The question addressed here is what biaxial strain in the (0001) plane gives GeSb4Te7 (P-3m1) a density of 5.98 g/cm³, to within 0.01 g/cm³. Each step is a calculation with rVV10, carried out in the unnamed plane-wave code. The available settings are limited to -1, 0, +1 and +2 %.

Run 1 is at 0 % and gives 6.07 g/cm³. The current value is too high, and stretching a crystal usually lowers its density. The search therefore continued with +2 %, which produced 5.96 g/cm³.

The runs at 0 % and +2 % enclose the target, so the next setting is +1 %, between them. The result is 6.02 g/cm³. The search closes with no setting found. +2 % gives the closest result, 5.96 g/cm³, and is one of the two neighbouring settings +1 % and +2 % whose results bracket 5.98 g/cm³. Joining those results with a straight line gives about +1.7 % for the target.

For reference, the runs are summarised below in the order in which they were performed.

```
strain (%)	density (g/cm³)
0	6.07
2	5.96
1	6.02
```